# Which biaxial strain in the (0001) plane puts the density of CaSi2 (R-3m) where I want it

Goal: a density of 2.397 g/cm³ for CaSi2 (R-3m), within 0.009 g/cm³, by tuning the biaxial strain in the (0001) plane. Calculations: PET-OMat-S in UPET 0.3.1. The settings open to me are -2.4, -1.2, 0, +1.2 and +2.4 %, and nothing else.

I started at 0 % and got 2.353 g/cm³. The current value is too low, and stretching a crystal usually lowers its density. That points me to -2.4 %, which came out at 2.446 g/cm³.

The linear estimate from the last two runs is about -1.1 %. I used -1.2 %, the closest setting, and got 2.399 g/cm³. Good enough: the result is within tolerance, and I made three runs in total.

I list every run so far below, in the order in which it was made.

```
strain (%)  density (g/cm³)
0                     2.353
-2.4                  2.446
-1.2                  2.399
```